We search 12 films that contain oxygen for an ionisation energy of 3.93 eV, within 0.20 eV. One candidate is calculated at a time, with PBE in VASP. For each candidate, the mean nearest-neighbour distance is known from earlier calculations. The table shows these values.

| candidate | crystal structure | film | mean nearest-neighbour distance (Å) |
|---|---|---|---|
| Sc2Si2O7(110) | C2/m | 15.4 Å | 1.72 |
| MgScGaO4(11-20) | R3m | 5.0 Å | 1.94 |
| MgTa2O6(001) | P4_2/mnm | 18.5 Å | 1.95 |
| MgNiO2(11-20) | R-3m | 4.5 Å | 2.01 |
| SnSiO4(100) | – | 9 Å, O at the surface | 1.77 |
| InCu3O2(0001) | R-3m | 6.5 Å | 1.94 |
| Y2O3(11-20) | P-3m1 | 5.5 Å | 2.19 |
| LaCuTeO(100) | P4/nmm | 8.4 Å | 2.42 |
| Na2LiCo3O6(100) | C2/m | 12.6 Å | 1.98 |
| TiZnO3(11-20) | R3c | 10.3 Å | 1.88 |
| La4S5O(010) | Cm | 6.4 Å | 2.61 |
| TaGaO4(010) | Pmc2_1 | 5.0 Å | 1.96 |

Among films that contain oxygen, a larger mean nearest-neighbour distance mostly goes with a lower ionisation energy. Earlier results show this, and the search uses it.

The search begins with LaCuTeO(100), which gives 3.16 eV. This is too low. So a crystal with a smaller mean nearest-neighbour distance is next: Y2O3(11-20), with 2.19 Å. It gives 3.84 eV. This is the crystal the search looked for.